### Which of the crystals of space group Cmcm that contain oxygen has the wanted minimum direct gap

This entry searches 8 crystals of space group Cmcm that contain oxygen for one with a minimum direct gap of 1.64 eV, allowing 0.08 eV. I calculate candidates in turn with PBE, using ABINIT. All structures had first been relaxed using PBEsol.

Each candidate's mean atomic mass is already available and appears in the table below.

<table>
<tr><th>candidate</th><th>mean atomic mass (u)</th></tr>
<tr><td>Hf3N2O3</td><td>76.4</td></tr>
<tr><td>CsAgO</td><td>85.6</td></tr>
<tr><td>Zr3N2O3</td><td>43.7</td></tr>
<tr><td>AgH2ClO</td><td>32.3</td></tr>
<tr><td>LiH2ClO</td><td>12.1</td></tr>
<tr><td>CsCuO</td><td>70.8</td></tr>
<tr><td>CsAuO</td><td>115.3</td></tr>
<tr><td>CsLiO</td><td>51.9</td></tr>
</table>

Among crystals of space group Cmcm that contain oxygen, the mean atomic mass and the minimum direct gap have mostly moved in opposite directions in earlier results: where the mean atomic mass is higher, the minimum direct gap is usually smaller. The search uses this as a guide.

First candidate: AgH2ClO, with a minimum direct gap of 2.05 eV.

Above target. The next choice is Zr3N2O3, with a higher mean atomic mass of 43.7 u, giving 2.97 eV.

The result for Zr3N2O3 moved away from the target, against the rule of thumb, so mean atomic mass is not all that matters. The search continues. Since the value is too high, a higher mean atomic mass is needed. CsCuO has 70.8 u and gives 1.11 eV.

A linear estimate from the last two results gives a mean atomic mass of about 63.1 u. The closest remaining candidate is CsLiO (51.9 u). Its result is 1.69 eV.

This is the crystal that was looked for, so the search ends here.